This search looks for the share of Te replaced by S that brings the volume per atom of MoTe2 (P6_3/mmc) to 20.495 Å³, to within 0.400 Å³, using rVV10 calculations in the unnamed plane-wave code. Only the settings 0, 37.5, 62.5, 87.5 and 100 % are supported for runs.

The search starts at 0 %, where the result is 26.575 Å³. With the first run at an end of the range and its value too high, only one direction is left to explore. The workflow continues with 37.5 %: 23.618 Å³. A straight line through the last two runs reaches the target at about 77 %. The nearest available setting is 87.5 %, which gives 19.577 Å³. The target falls between the runs at 37.5 % and 87.5 %. The next run, at 62.5 %, yields 21.577 Å³. Between 62.5 % and 87.5 % the result passes the target of 20.495 Å³, but both values stay outside the tolerance and no further setting is available. The best result is 19.577 Å³, at 87.5 %. A straight line through the two results reaches the target at about 76 %.